**Finding the biaxial strain in the (10-10) plane that gives MoSiC2 (R3m) a target density**

At which biaxial strain in the (10-10) plane does the density of MoSiC2 (R3m) come to 5.291 g/cm³, within 0.020 g/cm³? To answer this, PBE calculations are run in CP2K 2026.2 at several settings. Only the settings -2.4, -1.2, 0, +1.2 and +2.4 % can be computed.

A first run is made at 0 %. It gives 5.221 g/cm³. So far the value is too low. It is known that stretching a crystal usually lowers its density, and this points to -2.4 % as the next setting. The run there returns 5.373 g/cm³.

From the last two runs, a linear estimate puts the target at about -1.1 %. The run is made at -1.2 %, the nearest available setting, and gives 5.300 g/cm³. That is close enough to the target of 5.291 g/cm³, and the search stops after three runs.